Which of 14 crystals that contain tantalum has a formation energy of −0.750 eV/atom, within 0.070 eV/atom? To find out, the formation energy was calculated for one candidate after another with PBEsol in the unnamed code.

The table below gives the mean atomic mass of every candidate, which was known beforehand.

```
candidate	mean atomic mass (u)
TiTaGe2 (Amm2)	93.52
LaMg2TaO6 (P4/mmm)	46.45
TaC (WC type)	96.48
Ta8Ni3Pt (I4/m)	151.56
ZrTa6C7 (R-3m)	90.07
Ta6Si2Ge (P-62m)	134.94
TaCo2Rh (P4/mmm)	100.43
Ta2Co4Si3Ge (Amm2)	75.45
TaNb2CN2 (P-6m2)	67.80
Ba2TaBiO6 (C2/m)	76.06
TiTa3Si2 (Fmm2)	107.81
ZrTa (P-3m1)	136.09
Ta3WSi2 (Fmm2)	130.48
Ta5B6 (Cmmm)	88.15
```

Among crystals that contain tantalum, previous results show that the formation energy is mostly higher where the mean atomic mass is higher, so the choice was guided by the mean atomic mass.

1. For the first candidate, Ta5B6, the formation energy is −0.848 eV/atom.
2. The result falls short of the target, so TiTaGe2 was chosen for its higher mean atomic mass (93.52 u). It gives −0.367 eV/atom.
3. As this is too high, a crystal with a lower mean atomic mass was needed, and ZrTa6C7, at 90.07 u, gives −0.734 eV/atom.

The result is within the tolerance of the target, which means this is the crystal being looked for. The search took three runs.